# The volume per atom of crystals that contain potassium: a screening study

The task is to find, among 11 crystals that contain potassium, one with a volume per atom of 43.3 Å³, within 1.0 Å³. Candidates are calculated one after another with r2SCAN in VASP 6.6.1. We already have the mean atomic mass for each crystal, as follows.

| candidate | structure | mean atomic mass (u) |
|---|---|---|
| KHgI3 | cubic perovskite | 124 |
| K6Au2Si3Ge5 | Pm | 67 |
| RbK2BiBr6 | Fm-3m | 85 |
| KCdCO3F | P-6m2 | 33 |
| K5Sr2P3 | I4/mmm | 46 |
| KTiTlF6 | P3m1 | 45 |
| K2BrCl | P4/mmm | 48 |
| KScPb2Se6 | Amm2 | 97 |
| KNaTeO3 | P3 | 40 |
| KScPBr | R3m | 49 |
| KLiBi2O6 | R32 | 56 |

We can use a trend from earlier results for crystals that contain potassium: those with a higher mean atomic mass mostly show a larger volume per atom. Starting with KCdCO3F, we obtain 14.0 Å³. This is too low, so we move to a crystal with a higher mean atomic mass: KScPb2Se6, with 97 u. It gives 33.4 Å³. Because the last result is too low, the next choice is KHgI3, a crystal with a higher mean atomic mass (124 u). It gives 42.8 Å³. This matches the target of 43.3 Å³ within the tolerance, so this crystal is the one we were looking for, found after three runs.